**Search for a specified work function among films with (11-20) faces that contain copper**

Calculations with PBE in VASP are used to search 16 films with (11-20) faces that contain copper for a work function of 4.537 eV, within 0.030 eV. One candidate is calculated at a time. Earlier calculations provide the mean nearest-neighbour distance for each candidate. These values are given in the following table.

```
candidate       crystal structure   film  mean nearest-neighbour distance (Å)
NiCu(11-20)                  R-3m  6.3 Å                               2.4322
LiCuSn2(11-20)              P-3m1  6.4 Å                               2.6603
ZnCuSe2(11-20)                R3m  5.9 Å                               2.3708
NaCuAs(11-20)            P6_3/mmc  6.1 Å                               2.5378
CuPt(11-20)                  R-3m  6.8 Å                               2.5948
CuSi2P3(11-20)               P3m1  7.5 Å                               2.2345
Ni2Cu(11-20)            CdI2 type  3.8 Å                               2.3873
Cu2Au(11-20)            CdI2 type  7.0 Å                               2.5257
AlCuAg(11-20)                 R3m  5.7 Å                               2.5195
TiCuSb(11-20)            P6_3/mmc  9.0 Å                               2.6775
CoNiCu(11-20)                P3m1  5.0 Å                               2.3984
Al2CuAg(11-20)                R3m  7.2 Å                               2.5858
AlNiCu(11-20)                P3m1  5.4 Å                               2.4049
Cu2Pt(11-20)                P-3m1  6.7 Å                               2.5198
CuAuSn2(11-20)              P-3m1  4.3 Å                               2.6410
MnCuSe2(11-20)               R-3m  7.4 Å                               2.3848
```

The selection relies on a trend seen in earlier results for films with (11-20) faces that contain copper: those with a larger mean nearest-neighbour distance mostly have a smaller work function.

1. For Al2CuAg(11-20), the first candidate, the calculated work function is 4.268 eV.
2. Since the result falls short of the target, the next candidate should have a smaller mean nearest-neighbour distance. This is AlCuAg(11-20) (2.5195 Å), which gives 4.099 eV.
3. Contrary to the rule of thumb, the result for AlCuAg(11-20) is further from the target than before. This shows that the mean nearest-neighbour distance is not all that matters, and the search goes on. To raise the result, the next crystal has a smaller mean nearest-neighbour distance: ZnCuSe2(11-20), at 2.3708 Å. Its calculation gives 5.623 eV.
4. The result lies above the target, so NiCu(11-20) is taken next because of its larger mean nearest-neighbour distance of 2.4322 Å. It gives 4.531 eV.

This crystal matches the target of 4.537 eV within the tolerance. The search ends after four runs.